Solving for biaxial strain in the (110) plane at a prescribed minimum direct gap of RbLaTa2O7 (P4/mmm)

Task: find the biaxial strain in the (110) plane at which RbLaTa2O7 (P4/mmm) has a minimum direct gap of 4.371 eV (tolerance 0.005 eV). Method: HSE06@PBE, in GPAW 26.7.0. The geometries used here come from a relaxation with r2SCAN. Given: calculations can be carried out at 0, +1, +2 and +3 % and at no intermediate or further setting.

At +3 %, the first run gives 4.267 eV. The starting setting was at one end of the range, and it fell short. Hence only settings on the opposite side are left, and +1 % is tried next, giving 4.355 eV. Not yet at the target, though moving toward it. Run at 0 %: 4.371 eV. The result lies within the tolerance around the target 4.371 eV. The search stops after three runs.